## Which of the crystals of space group I-4m2 has the elastic constant C44 we are after?

The search is for one of 8 crystals of space group I-4m2 with an elastic constant C44 of 49.9 GPa, give or take 3.0 GPa. Each candidate is calculated in turn with PBE in VASP 6.6.1.

The mean nearest-neighbour distance of every candidate is known from previous calculations. Here they are:

<table>
<tr><th>candidate</th><th>mean nearest-neighbour distance (Å)</th></tr>
<tr><td>Al2Ga3Sb2As3</td><td>2.55</td></tr>
<tr><td>GaIn2Sb3</td><td>2.79</td></tr>
<tr><td>Cd2HgSe2S</td><td>2.64</td></tr>
<tr><td>ScNbSi2O8</td><td>1.71</td></tr>
<tr><td>YNbSi2O8</td><td>1.73</td></tr>
<tr><td>CdHg4Te5</td><td>2.88</td></tr>
<tr><td>LaNbSi2O8</td><td>1.76</td></tr>
<tr><td>Hg5Te3Se2</td><td>2.80</td></tr>
</table>

For crystals of space group I-4m2, earlier results show that mean nearest-neighbour distance and elastic constant C44 tend to move in opposite directions: a larger mean nearest-neighbour distance mostly means a lower elastic constant C44. We use this to pick the next candidate.

The first candidate is YNbSi2O8, with an elastic constant C44 of 85.0 GPa.

The result is above the target, so we turn to a crystal with a larger mean nearest-neighbour distance, namely Al2Ga3Sb2As3 (2.55 Å), which gives 42.8 GPa.

Since the value falls short, we look for a smaller mean nearest-neighbour distance and choose LaNbSi2O8, with 1.76 Å. Its result is 46.0 GPa.

The trail ends here without a match. The pattern in the data points to a mean nearest-neighbour distance somewhere between 1.73 Å and 1.76 Å, but no candidate that is still untested lies in that range. Of the crystals we did try, LaNbSi2O8 came nearest, with 46.0 GPa.